Finding the biaxial strain in the (001) plane that gives Ti4VCN4 (Immm) a chosen volume per atom

The biaxial strain in the (001) plane is adjusted until the volume per atom of Ti4VCN4 (Immm) lies within 0.01 Å³ of 9.08 Å³. Each run uses PBEsol as implemented in Quantum ESPRESSO. The search is restricted to -1.5, -1, -0.5 and 0 %, since runs are possible at these settings alone.

The search begins at −1.5 %, which gives 9.02 Å³. The last result was too low. The correction follows from the fact that stretching a crystal usually gives it more volume. The next run was made at −1 %. This gave 9.08 Å³. The result meets the target of 9.08 Å³ within the tolerance. No further run is needed, and the search ends after two runs.